## Selecting from crystals of space group Cm that contain carbon by bulk modulus

The target is a bulk modulus of 128 GPa, within 10 GPa, among 8 crystals of space group Cm that contain carbon. Each candidate is calculated separately with PBEsol in the unnamed code.

The mean nearest-neighbour distance of the candidates, taken from earlier calculations, is listed below.

```
candidate,mean nearest-neighbour distance (Å)
Si8SnC3,1.94
CuAg2Se3C3N3,1.55
Si3SnC2,1.85
CuAg2Se2C3SN3,1.54
NbW2CN2,2.17
Ge2SnC3,2.00
TaW2CN2,2.18
Ti3NbCN3,2.11
```

Among crystals of space group Cm that contain carbon, a larger mean nearest-neighbour distance mostly goes with a higher bulk modulus, according to earlier results. The search uses this.

The first result, for NbW2CN2, is 385 GPa. This is more than the target, which points toward a smaller mean nearest-neighbour distance. CuAg2Se3C3N3, with 1.55 Å, gives 35 GPa. The value is too low, so Si3SnC2 is tried next for its larger mean nearest-neighbour distance of 1.85 Å. It gives 128 GPa. That meets the target of 128 GPa, and the search stops after three runs.